Working out the biaxial strain in the (001) plane needed for a given phonon-limited hole mobility at 300 K in ZrPtGe (half-Heusler)

We used VASP with r2SCAN to work out which biaxial strain in the (001) plane gave ZrPtGe (half-Heusler) a phonon-limited hole mobility at 300 K of 369 cm²/(V s), allowing 20 cm²/(V s) either way. For the mobility, the bands were fitted to HSE06 in VASP, and the electron–phonon couplings come from a GGA in Quantum ESPRESSO. Only the settings -4.5, -3, -1.5 and 0 % are admissible for the calculations.

We opened with a run at 0 %. It returned 180 cm²/(V s). That first run, at the outermost setting, gave a value that was too low. Nothing lay past it, so we went the other way to -1.5 %, and the result was 269 cm²/(V s). The linear estimate from the last two runs put the target at about -3.2 %, so we went to -3 %, the nearest available setting. That gave 383 cm²/(V s). That fell inside the tolerance, and we were done after three runs.